Which of 12 crystals that contain calcium has a static permittivity of 8.6, within 0.3? The search answers this by calculating one candidate at a time with PBEsol in Quantum ESPRESSO 7.5. The band gap of each candidate is known from earlier calculations. The table lists these values.

```
candidate	band gap (eV)
CaCl2 (rutile)	5.24
Ca2OsH6 (Fm-3m)	2.65
CaS (rock salt)	2.16
SrCa2P2 (P-3m1)	1.54
Ca2CdC3N6 (C2/m)	2.92
CaIF (P4/nmm)	4.05
CsCaH3 (cubic perovskite)	2.88
Ba2CaWO6 (I4/m)	2.91
Na3CaYSe4 (P-43m)	2.47
Ca4Te3Se (Pm-3m)	1.42
CaSe (rock salt)	1.87
CaH12Br2O6 (P321)	4.15
```

The choice of candidates is guided by earlier results. For crystals that contain calcium, those with a larger band gap mostly have a lower static permittivity.

Ca4Te3Se is calculated first. It gives 14.9. This result is too high. A crystal with a larger band gap is therefore next. This is Ca2OsH6, with a band gap of 2.65 eV. It gives 11.3. The result is too high. So the search turns to a larger band gap. The choice is Ca2CdC3N6, at 2.92 eV. Its result is 9.6. This is above the target. The next crystal is CaIF, whose band gap of 4.05 eV is larger. It gives 8.5. The target of 8.6 is reached within the tolerance. This crystal is the answer, found after four runs.